The aim is to identify which of 14 crystals that contain sulfur has a minimum direct gap of 1.619 eV, within 0.200 eV. The minimum direct gap is calculated for one candidate at a time with mBJ in VASP 6.6.1. These calculations start from structures relaxed with a different method, r2SCAN.

The mean atomic mass of each candidate is already known and is listed below.

| candidate | structure | mean atomic mass (u) |
|---|---|---|
| Mg6TeSO12 | R-3 | 25 |
| AgSbS2 | R-3m | 73 |
| Al3CuAs2S2 | P-4m2 | 45 |
| ZnAu2SnS4 | I-42m | 88 |
| LuVS4 | I4_1/amd | 59 |
| Na2BeSnS4 | I-4 | 38 |
| MgZnS2 | Cm | 38 |
| Zn4Te2SeS | Pmm2 | 78 |
| ReTeS | F-43m | 115 |
| Li2BeSnS4 | I-4 | 34 |
| Ag2GePbS4 | Ama2 | 78 |
| SnS | Pnma | 75 |
| GeSb2Te2S2 | Cm | 91 |
| ZrHf2SnS8 | I-42m | 69 |

Among crystals that contain sulfur, a higher mean atomic mass has mostly been found together with a smaller minimum direct gap in earlier results, and the search is guided accordingly. ReTeS was calculated first and yielded 0.828 eV. To bring the value up, the next pick had a lower mean atomic mass. It was ZnAu2SnS4, whose mean atomic mass was 88 u, and the result was 0.151 eV. Contrary to expectation, ZnAu2SnS4 gave a result further from the target, so the mean atomic mass cannot serve as the sole guide. Further candidates are considered. Being below the target, the result points to a lower mean atomic mass. For LuVS4 (mean atomic mass 59 u), the calculation gave 1.158 eV. A linear estimate from the last two points places the target near a mean atomic mass of 46 u. The closest remaining candidate is Al3CuAs2S2, at 45 u, which yielded 1.765 eV. This is within the tolerance of the target, so this crystal is the one sought, and the search was ended after four runs.